Question: at which strain along [010] under uniaxial stress does the mean nearest-neighbour distance of AlIn3Sb3As (Pm) reach 2.6954 Å, within 0.0007 Å? We answer it with calculations using PBE+D3(BJ) in VASP. The available settings are 0, +1.2, +2.4 and +3.6 %. There are no runs at any other setting.

We start at 0 %. That gives 2.6826 Å. The value so far is too low. Since stretching a crystal usually moves its atoms apart, the next setting to try is +1.2 %, on the side that this points to. It gives 2.6873 Å. Draw a straight line through the last two points: it hits the target near +3.3 %. We take +3.6 %, the closest setting, and get 2.6956 Å. Inside the tolerance. The search finishes after three runs.